### Selecting by maximum zone-centre phonon frequency without LO shift from a set of crystals with the zinc-blende structure

Problem: among 12 crystals with the zinc-blende structure, find one with a maximum zone-centre phonon frequency without LO shift within 20.0 cm⁻¹ of 200.6 cm⁻¹. Method: r2SCAN, in VASP, calculating one candidate after another. Earlier calculations give the volume per atom of each candidate, listed in the table below.

| candidate | volume per atom (Å³) |
|---|---|
| BSb | 18.16 |
| CuI | 27.26 |
| SiC | 10.33 |
| MnSe | 26.00 |
| HgO | 17.98 |
| BP | 11.64 |
| CdS | 25.46 |
| WC | 12.81 |
| SiGe | 21.41 |
| HfC | 15.82 |
| CdO | 16.52 |
| NbGe | 24.72 |

Among crystals with the zinc-blende structure, a larger volume per atom mostly goes with a lower maximum zone-centre phonon frequency without LO shift, according to earlier results. This helps us choose the next candidate.

Starting with BSb, we find a maximum zone-centre phonon frequency without LO shift of 601.7 cm⁻¹. This is too high, so we turn to a crystal with a larger volume per atom: CuI, with 27.26 Å³. It gives 129.7 cm⁻¹. Drawing a straight line through the last two points, we expect the target near a volume per atom of 25.89 Å³. The closest remaining candidate is MnSe, at 26.00 Å³, which yields 208.2 cm⁻¹. That matches the target of 200.6 cm⁻¹, and the search is complete.